Search over strain along [001] under uniaxial stress for the density of HfTi3O8 (P2)

For HfTi3O8 (P2), the strain along [001] under uniaxial stress is sought at which the density equals 5.843 g/cm³ to within 0.004 g/cm³. The runs are done with PBEsol in VASP. Runs are available only at -2, -1, 0, +1 and +2 %.

The search starts at 0 %, which gives 5.862 g/cm³. So far the value was too high. The next setting, +1 %, lies on the side indicated by the fact that stretching a crystal usually lowers its density. Its result was 5.841 g/cm³. This is within the tolerance. The search ends after two runs. Exactly 5.843 g/cm³ would follow at about +0.90 %, by interpolation between the runs.